**Finding a crystal with a target density of states near the Fermi level among crystals that contain lanthanum**

The aim is to find which of 14 crystals that contain lanthanum has a density of states near the Fermi level of 0.18 states/eV per atom within 0.02 states/eV per atom. Calculations with r2SCAN in Quantum ESPRESSO treat the candidates one after the other. The geometries stem from an earlier relaxation at the PBEsol level.

For every candidate, the mean atomic mass is already known and appears in the table below.

| candidate | structure | mean atomic mass (u) |
|---|---|---|
| LaB2C2 | P4/mbm | 37 |
| LaRu3Si2 | P6/mmm | 83 |
| LaSi2 | I4/mmm | 65 |
| LaMnPO | P4/nmm | 60 |
| LaCuPO | P4/nmm | 62 |
| LaCrSi | P4/nmm | 73 |
| LaZn | CsCl type | 102 |
| LaNiPO | P4/nmm | 61 |
| La3Ag | P6_3/mmc | 131 |
| La2CoPdSi4 | Amm2 | 69 |
| LaAg3Si2 | P6/mmm | 86 |
| LaS | rock salt | 85 |
| LaC2 | I4/mmm | 54 |
| LaCo2P2 | I4/mmm | 64 |

We select candidates using earlier results for crystals that contain lanthanum, in which a higher mean atomic mass mostly accompanies a higher density of states near the Fermi level.

The search begins with LaRu3Si2, which yields 0.82 states/eV per atom.

Since the result is too high, the next candidate has a lower mean atomic mass. LaB2C2 (37 u) gives 0.18 states/eV per atom.

This crystal fulfils the criterion, which concludes the search.